**A target Debye temperature among crystals that contain aluminium**

We calculate the Debye temperature of 12 crystals that contain aluminium one by one with SevenNet-0 in SevenNet until one reaches 557.9 K within 10.0 K.

The table below lists the known mean atomic mass of every candidate.

```
candidate	mean atomic mass (u)
ZrHfAl4C5 (R3m)	39.8
Li2Al2SiGe3O12 (P1)	25.3
YSc4AlInN7 (Cm)	36.3
Ti2Al5CoCuIr (Pm)	54.5
YScAl2In2N6 (P3m1)	41.8
YAlIn2N4 (Cmmm)	50.2
LuAl3O6 (R3)	35.2
Al2In3BP6 (Cm)	49.6
Al3Ga2P4N (Cm)	35.8
Sc2AlGaSiO8 (Cm)	26.4
Al2CuIr (P3m1)	77.4
ZrAl2PbO6 (P4/mmm)	44.8
```

For crystals that contain aluminium, earlier results link a higher mean atomic mass to a mostly lower Debye temperature, and the search relies on this link.

The search starts at Al2CuIr, whose Debye temperature is 269.7 K. The result is too low. A lower mean atomic mass points to Al2In3BP6, with 49.6 u, and the calculation gives 316.2 K. Since the result is too low, the next candidate has a lower mean atomic mass. We choose Li2Al2SiGe3O12 (25.3 u) and obtain 563.8 K. With this value within the tolerance, the search has found its crystal after three runs.